# Finding a crystal with a given elastic constant C44 among crystals that contain gallium

The task: among 11 crystals that contain gallium, find one with an elastic constant C44 of 14.9 GPa, give or take 0.3 GPa. Each candidate is calculated separately with rev-vdW-DF2, using VASP 6.6.1.

The table below lists the formation energy of each candidate, known from earlier calculations.

```
candidate    structure  formation energy (eV/atom)
GaN              P-6m2                     -0.2289
Mg2Ga2Te2S3      P-3m1                     -0.9480
GaInSe2            R3m                     -0.4999
GaInTe2          P-6m2                     -0.2922
Ga2TeSe            R3m                     -0.4187
GaTe             P-6m2                     -0.3230
GaP              P-6m2                      0.0408
GaBAsN           P-6m2                      0.1461
GaBP2            P-6m2                      0.4642
MgGa2Se4          R-3m                     -0.7718
Ga2TeSe         P6_3mc                     -0.4185
```

This trend holds for crystals that contain gallium in earlier results: a higher formation energy mostly comes with a lower elastic constant C44. It helps us decide which candidate to try.

1. The first candidate is MgGa2Se4. Its elastic constant C44 comes out as 12.2 GPa.
2. This is too low, so a crystal with a lower formation energy is chosen next: Mg2Ga2Te2S3, with a formation energy of -0.9480 eV/atom. It gives 14.8 GPa.

This crystal fits the target, and the search is done.